# Searching films with (11-20) faces that contain sulfur for a crystal with the electron affinity I need

The aim is to find, among 11 films with (11-20) faces that contain sulfur, a crystal whose electron affinity is 4.47 eV to within 0.06 eV. Each candidate is calculated in turn with PBEsol using GPAW 26.7.0. Before these calculations, all structures had been relaxed with r2SCAN. From earlier calculations, the band gap of each candidate is already known:

| candidate | crystal structure | film | band gap (eV) |
|---|---|---|---|
| KBiS2(11-20) | R-3m | 10.4 Å | 1.140 |
| Ca3SeS2(11-20) | P-6m2 | 4.0 Å | 2.869 |
| Hg2TeS(11-20) | R3m | 8.8 Å | 0.799 |
| ZnHgSeS(11-20) | R3m | 6.0 Å | 1.414 |
| Hg3TeS2(11-20) | P3m1 | 6.6 Å | 0.847 |
| Pb2TeS(11-20) | R-3m | 8.9 Å | 1.109 |
| Hg2SeS(11-20) | P3m1 | 10.6 Å | 0.575 |
| HgPbS2(11-20) | R3m | 6.1 Å | 1.309 |
| Zn2BeS3(11-20) | P3m1 | 5.5 Å | 2.612 |
| YTlS2(11-20) | R-3m | 7.9 Å | 1.837 |
| Mg4Se3S(11-20) | P-6m2 | 4.5 Å | 2.639 |

In earlier results for films with (11-20) faces that contain sulfur, those with a larger band gap have mostly had a smaller electron affinity, and this guides the choice here.

1. The search begins with ZnHgSeS(11-20), for which the electron affinity is 4.31 eV.
2. The result is too low, so a crystal whose band gap is smaller comes next. That is HgPbS2(11-20) (1.309 eV), which gives 4.05 eV.
3. The result for HgPbS2(11-20) moved away from the target, against the rule of thumb, so the band gap is evidently not all that matters. The search continues regardless. As the result lies below the target, the search continues with Hg3TeS2(11-20), where the band gap is smaller at 0.847 eV, and obtains 4.49 eV.

This is the crystal we were looking for, so the search stops here.